Of 9 crystals of space group I4_1/amd, one was sought with a band gap of 1.552 eV, within 0.200 eV. The band gap was calculated candidate by candidate, using HSE06 in the unnamed plane-wave code.

For each candidate the mean nearest-neighbour distance had been calculated before. The table gives these values.

| candidate | mean nearest-neighbour distance (Å) |
|---|---|
| WB | 2.10 |
| SnO2 | 2.05 |
| HfCuN2 | 2.13 |
| LaGa2 | 2.78 |
| CaHfN2 | 2.22 |
| ScVO4 | 1.76 |
| LuVO4 | 1.79 |
| Sn | 3.04 |
| SrAg2S2 | 2.51 |

For crystals of space group I4_1/amd, earlier results showed mean nearest-neighbour distance and band gap moving in opposite directions: where the mean nearest-neighbour distance was larger, the band gap was mostly smaller. The candidates were chosen accordingly.

1. First candidate: LuVO4. Its band gap came out as 4.589 eV.
2. Above target, so the search went to SrAg2S2, whose mean nearest-neighbour distance of 2.51 Å is larger. Result: 3.078 eV.
3. Since the value was too high, the next candidate needed a larger mean nearest-neighbour distance. LaGa2, at 2.78 Å, was run and gave 0.000 eV.

Stopped the search after three runs. The results and the search rule placed the mean nearest-neighbour distance of the wanted crystal between 2.51 Å and 2.78 Å. No remaining candidate had a mean nearest-neighbour distance in that range. The closest was SrAg2S2, with 3.078 eV.